**Setting strain along [111] under uniaxial stress to reach a chosen minimum direct gap in Si (diamond)**

The minimum direct gap of Si (diamond) is to be brought to 2.211 eV, within 0.030 eV, by adjusting the strain along [111] under uniaxial stress. All runs use PBE in VASP. The runs were restricted to 0, +1, +2 and +3 %, and no other settings can be evaluated.

The first run, at +1 %, gives 2.406 eV. This is too high. As a single run does not show which direction to take, a second run is made at +2 %. It gives 2.216 eV. This lies within the tolerance, and the search ends here.